The biaxial strain in the (100) plane required for HfTi2VO8 (Cmm2) to have a strain normal to the plane of 0.201 %, within a tolerance of 0.040 %, is found through a series of PET-OMat-S calculations in UPET 0.3.1. Runs can be carried out at -1, -0.5, +0.5 and +1 %, and at no other setting.

The first run, at -1 %, gives 0.408 %. Physical reasoning fixes the next step. The present value is too high, and a crystal that is stretched in a plane usually gets thinner across it, so the search continues with +0.5 %, giving -0.219 %. Following a straight line through the two latest results leads to about -0.50 %. The nearest setting, -0.5 %, produces 0.197 %. The result therefore matches the target of 0.201 % within the tolerance, and no further runs are needed.